This search finds the biaxial strain in its plane that brings the film height of ScIn3Bi2Sb2Te12 (single layer) to 7.177 Å, with a tolerance of 0.020 Å. All runs were done with PBE in VASP. Keep in mind that the calculations are available at -1.5, 0, +1.5 and +3 % and at no other settings.

We start at 0 %. This gives 7.316 Å. The value is above the target. With only one point we cannot tell the direction, so we try +3 %, which gives 7.069 Å.

From a linear estimate through the last two points, the target should be reached at roughly +1.7 %. Running at the nearest setting, +1.5 %, gives 7.180 Å. This falls inside the tolerance, so no further runs are needed. In total the search took three runs.

All of the runs discussed so far are summarised below, in the order in which they were performed.

| strain (%) | height (Å) |
|---|---|
| 0 | 7.316 |
| 3 | 7.069 |
| 1.5 | 7.180 |